## Looking for a crystal with a chosen shear modulus among crystals of space group P-42m

Among 15 crystals of space group P-42m, I searched for the one whose shear modulus is 29.5 GPa, with a tolerance of 3.0 GPa. I calculated the shear modulus for each candidate in turn using PET-OMAD-S in UPET.

For each candidate, the volume per atom is known from earlier calculations, as shown in the following table.

| candidate | volume per atom (Å³) |
|---|---|
| Al4SbAsP2 | 23.02 |
| CaAl2Te4 | 35.72 |
| Al6GaBN8 | 9.95 |
| AlGa2InP4 | 21.44 |
| Al4SbAsN2 | 16.53 |
| Li6WSiSe8 | 29.31 |
| Sc6AlInN8 | 13.82 |
| Al2CdTe4 | 31.67 |
| Na2CaYCuS4 | 24.60 |
| Si5Ge2C | 17.65 |
| Al2GaInN4 | 11.85 |
| Al6GaBAs8 | 21.58 |
| Ga2In2Sb3P | 29.05 |
| TaNbCu6S8 | 20.00 |
| AlGa2InAs4 | 24.10 |

Earlier results for crystals of space group P-42m show that those with a larger volume per atom mostly have a lower shear modulus. I used this to guide my choice. For Al2GaInN4, the first candidate, I got a shear modulus of 87.2 GPa. Since the result was above the target, I moved to a larger volume per atom and tried Na2CaYCuS4 (24.60 Å³), which gave 15.0 GPa. From a linear estimate based on the last two results, the target should lie near a volume per atom of 22.04 Å³. The closest remaining candidate was Al6GaBAs8, at 21.58 Å³, which gave 42.4 GPa. The straight line through the two most recent results meets the target at a volume per atom of about 23.00 Å³. The nearest candidate still left was Al4SbAsP2 (23.02 Å³), which gave 35.8 GPa. The value was too high. I therefore picked AlGa2InAs4, with a larger volume per atom of 24.10 Å³, and got 32.3 GPa. I took this crystal as the answer, having made five runs.